This search looks for the biaxial strain in the (0001) plane that gives GeBi3SbS7 (P3m1) a minimum direct gap of 0.549 eV ± 0.008 eV. The runs are made with WC in Quantum ESPRESSO 7.5. The geometries come from an earlier relaxation with rev-vdW-DF2. Results can be obtained at -3, -2, -1 and 0 % only.

The first run, at 0 %, gives 0.440 eV. The first run used a setting at one end of the range. Its value was too low. Only settings on one side remain. The next run uses -1 %. It gives 0.484 eV. The last step went the right way, but not far enough. The next run goes further, to -2 %. It gives 0.524 eV. Joined by a straight line, the last two runs reach the target at about -2.6 %. So the next run is at -3 %, the nearest setting available. It gives 0.562 eV. The target 0.549 eV is bracketed by two neighbouring settings, -3 % and -2 %. Both results lie outside the tolerance. So no setting is found. The closest is -3 %, which gives 0.562 eV. Linear interpolation suggests about -2.7 %.